# Finding a crystal with a set minimum direct gap among crystals of two elements

This brief looks among 11 crystals of two elements for one with a minimum direct gap of 3.4 eV, with a tolerance of 0.3 eV. Runs use B3LYP in VASP 6.6.1, one candidate at a time. The geometries come from an earlier relaxation with PBE.

Below, I list the known mean atomic mass of every candidate.

```
candidate          mean atomic mass (u)
BN (wurtzite)                     12.41
GaSb (wurtzite)                   95.74
GeO2 (Pbcn)                       34.88
SiC (zinc blende)                 20.05
ZrO2 (P4_2/nmc)                   41.07
SiSn (Pmma)                       73.40
GaN (wurtzite)                    41.87
HfO2 (I4_1/amd)                   70.16
TiO2 (C2/m)                       26.62
RbI (CsCl type)                  106.18
SiO2 (P3_221)                     20.03
```

Earlier results for crystals of two elements show that those with a higher mean atomic mass mostly have a smaller minimum direct gap. I use this to guide the choice.

My first run is for TiO2. The minimum direct gap is 4.7 eV.

Above the target, so the next candidate should have a higher mean atomic mass. ZrO2, at 41.07 u, gives 6.1 eV.

Against the rule of thumb, ZrO2 moved the value away from the target. The mean atomic mass does not decide everything. To lower the result, we pick SiSn, whose mean atomic mass is higher at 73.40 u. The calculation gives 0.4 eV.

Since the value falls short, I move to a lower mean atomic mass and choose GaN (41.87 u). The result is 3.4 eV.

The result is close enough to 3.4 eV. I take this crystal as the answer.